### Biaxial strain in the (0001) plane needed to reach a target mean nearest-neighbour distance in MgSnTeS (R3m)

We look for the biaxial strain in the (0001) plane at which the mean nearest-neighbour distance of MgSnTeS (R3m) equals 2.7746 Å, allowing a tolerance of 0.0010 Å. The answer comes from calculations with r2SCAN+rVV10 in VASP. The data set covers the settings -1.5, -1, -0.5 and 0 % and no others.

The first run, at 0 %, gives 2.7982 Å. The value so far is too high. Since stretching a crystal usually moves its atoms apart, the next setting to try is -1 %, which gives 2.7818 Å. The last two results, joined by a straight line, reach the target at about -1.44 %. Taking the nearest available setting, -1.5 %, gives 2.7739 Å. This is within the tolerance, so the search ends here.